The question was at which biaxial strain in the (0001) plane the density of Ge2Sb2Te5 (P-3m1) reaches 6.16 g/cm³, within 0.01 g/cm³. It was answered by calculations with rev-vdW-DF2 in CP2K. Runs can only be carried out at the following settings: -1, -0.5, 0, +0.5 and +1 %.

The first run, at -0.5 %, gave 6.13 g/cm³.

So far the value is too low. The next setting, -1 %, was picked on the side indicated by the fact that stretching a crystal usually lowers its density, and it gave 6.16 g/cm³.

The target of 6.16 g/cm³ is met within the tolerance, so no further runs were needed.